# Finding the right biaxial strain in the (0001) plane for a chosen density in Ge (P6_3/mmc)

At which biaxial strain in the (0001) plane does the density of Ge (P6_3/mmc) reach 5.344 g/cm³, to within 0.020 g/cm³? Calculations with Tersoff in LAMMPS can answer that. Here the choice is restricted: a run can be set up at -2, -1, 0, +1 and +2 %, but nowhere else.

To begin with, a calculation at +2 % yields 5.160 g/cm³.

It is well established that stretching a crystal usually lowers its density. Given that the current value is too low, 0 % is the natural next choice, and it yields 5.330 g/cm³. Close enough: the search is complete.